Goal: find one of 10 crystals of space group P3m1 with an elastic constant C13 of 26.9 GPa, within 0.5 GPa. Candidates are calculated one by one with PBE in VASP 6.6.1.

The table lists the volume per atom of each candidate from earlier calculations.

```
candidate	volume per atom (Å³)
B3SbAsP	14.670
Ga3As2N	19.632
AlInSbP	27.953
MgCoO2	12.035
Si5Ge	20.909
Zn2Be2SeS3	18.101
Mg3HgSeS3	24.867
Si3GeSn2	25.885
Zn3CdSe2S2	23.280
K2Pb2SbP	36.122
```

The choice follows a trend seen in earlier results for crystals of space group P3m1. When the volume per atom is larger, the elastic constant C13 is mostly lower.

First we calculate Mg3HgSeS3. The elastic constant C13 is 35.0 GPa. Too high. We pick a candidate with a larger volume per atom, AlInSbP (27.953 Å³). The result is 27.2 GPa. This is the one that was looked for. The search stops after two runs.